We look for the strain along [010] under uniaxial stress that brings the uniaxial stress of HfO2 (Pca2_1) to 5.7 GPa, allowing a deviation of 0.5 GPa. Each run uses rev-vdW-DF2 in CP2K. Runs are possible at -1.6, -0.8, +0.8 and +1.6 % and at no other setting.

Starting at -1.6 %, we obtain -5.2 GPa. It is known that more stretching needs more tensile stress. Since the value so far is too low, this points the search toward -0.8 %, and that setting gives -2.5 GPa. From a straight line through the two latest points, the target should be near +1.63 %. At +1.6 %, the nearest possible setting, we get 5.4 GPa. No more runs are needed, since this result is within the tolerance of the target.